**Matching a set longitudinal speed of sound within crystals that contain barium**

Candidates: 14 crystals that contain barium. Target: a longitudinal speed of sound of 6.09 km/s, within 0.10 km/s. Method MACE-MPA-0, code MACE, one candidate per run. From earlier calculations, the volume per atom values are as follows.

| candidate | structure | volume per atom (Å³) |
|---|---|---|
| BaSrHf2O6 | Pmm2 | 14.52 |
| Ba3CaRu2S9 | P-3m1 | 24.36 |
| BaMg2P2 | P-3m1 | 24.95 |
| Ba2TiPbO6 | Amm2 | 15.28 |
| BaZrSi2 | Amm2 | 26.21 |
| BaCaZr2O6 | Fm-3m | 14.91 |
| Ba3SrCu4O8 | Cm | 16.47 |
| Ba3Zr2HfO9 | P-3m1 | 15.24 |
| BaMg2Hg3O6 | C2/m | 16.87 |
| BaZn3Pb2O6 | C2 | 16.73 |
| Ba2TaIrO6 | P4/mmm | 14.06 |
| BaSrRu2O6 | P4/mmm | 13.00 |
| BaSrPb2O6 | P4/mmm | 16.10 |
| BaZrAl4Si3Ge | Pm | 21.18 |

For crystals that contain barium, previous results link a larger volume per atom to a lower longitudinal speed of sound in most cases, which informs the next choice. The search starts with BaMg2P2, which gives 5.81 km/s. This is too low, so the next candidate has a smaller volume per atom: Ba3CaRu2S9, with 24.36 Å³. It gives 4.32 km/s. Contrary to the rule of thumb, Ba3CaRu2S9 is further from the target than the previous candidate. The volume per atom is not the only factor. To bring the value up, BaMg2Hg3O6 is taken next, with a smaller volume per atom of 16.87 Å³. It gives 3.74 km/s. Against expectation, BaMg2Hg3O6 moved the result away from the target. The volume per atom is a rough guide only. To bring the value up, BaSrRu2O6 is taken next, with a smaller volume per atom of 13.00 Å³. It gives 6.03 km/s. This crystal meets the criterion, so no further candidates are checked.